For V2O5 (Pmmn), the biaxial strain in the (100) plane giving a density of 3.51 g/cm³ (within 0.01 g/cm³) is determined by a series of r2SCAN runs in VASP. Calculations are available for -1.5, 0, +1.5 and +3 % only.

At 0 %, the first run yields 3.44 g/cm³.

The result is too low, and stretching a crystal usually lowers its density. The next setting is therefore −1.5 %, for which 3.51 g/cm³ is obtained.

The target is thus met within the tolerance after two runs.